# Setting the band gap of NaPF6 (Fm-3m) by adjusting the biaxial strain in the (001) plane

Which biaxial strain in the (001) plane brings the band gap of NaPF6 (Fm-3m) to 7.076 eV, within 0.010 eV? PBEsol calculations in GPAW give the answer. We can run at 0, +1.5, +3 and +4.5 % only.

Starting at 0 % gives 7.169 eV. Because the first run already sits at the end of the available range and its result is too high, the search continues on the one remaining side with +3 %, which yields 7.002 eV. A straight line through the last two runs reaches the target at about +1.7 %. The nearest available setting, +1.5 %, gives 7.078 eV. That is close enough to the target of 7.076 eV, and the search stops after three runs.

All runs described above, in the order they were made:

| strain (%) | band gap (eV) |
|---|---|
| 0 | 7.169 |
| 3 | 7.002 |
| 1.5 | 7.078 |